The search ran over 13 crystals of space group R-3m, looking for an elastic constant C13 of 127 GPa within 2 GPa. Candidates were calculated one after another with PET-OMat-S in UPET. From earlier calculations we already had the volume per atom of each candidate, listed below.

| candidate | volume per atom (Å³) |
|---|---|
| Cu6Au | 12.972 |
| Co2Ni3O5 | 9.607 |
| AlCo4Ni2Pt | 11.797 |
| VCoSi4 | 13.965 |
| SrLi2Ga | 24.644 |
| Ag2SeS | 19.645 |
| TaAl4Co | 16.976 |
| MnFe2CoNi12 | 11.037 |
| Ta5Al2C3 | 13.883 |
| Co3Ni3Cu2 | 11.133 |
| CuPdGe4 | 18.032 |
| MnRu3 | 14.033 |
| Al4CoNi | 15.156 |

Among crystals of space group R-3m, earlier results showed a larger volume per atom mostly going with a lower elastic constant C13, and that guided which candidate we picked. We picked CuPdGe4 to start with, and it came out at 68 GPa. Since the result was below the target, we moved to a smaller volume per atom and took Co3Ni3Cu2 (11.133 Å³), which gave 92 GPa. With the result below the target, we chose Co2Ni3O5, which had a smaller volume per atom at 9.607 Å³, and got 127 GPa. That matched the target of 127 GPa, and the search ended after three runs.